To answer at which shear strain between [100] and [001] the band gap of Al2AsP (P-4m2) reaches 0.993 eV within 0.010 eV, runs with WC in GPAW are carried out. Only the settings 0, +1.5, +3 and +4.5 % were available for the runs.

Starting at 0 %, the calculation gives 1.115 eV. A value that is too high at an end of the range leaves just one direction to go. So the search moves to +3 %. This run gives 0.990 eV. The tolerance is satisfied at this point, which concludes the search. Between the runs, interpolation places exactly 0.993 eV at about +2.93 %.